The question addressed here was at which biaxial strain in the (001) plane the mean nearest-neighbour distance of GaInAs2 (P-4m2) would equal 2.510 Å to within 0.001 Å. It was answered with LDA calculations in CP2K. The grid of settings comprised -0.8, 0, +0.8 and +1.6 % only.

The initial setting was −0.8 %, giving 2.488 Å. The result was too low. It is known that stretching a crystal usually moves its atoms apart. The search therefore moved to 0 %, and this run gave 2.496 Å. According to a linear estimate based on the last two runs, the target lay at about +1.40 %. The next run was therefore made at +1.6 %, giving 2.510 Å. This lay close enough to the target of 2.510 Å, and the search stopped after three runs.

For reference, the runs were collected in the table below, arranged in the sequence in which they were made.

\begin{tabular}{lr}
\hline
strain (\%) & mean nearest-neighbour distance (Å) \\
\hline
-0.8 & 2.488 \\
0 & 2.496 \\
1.6 & 2.510 \\
\hline
\end{tabular}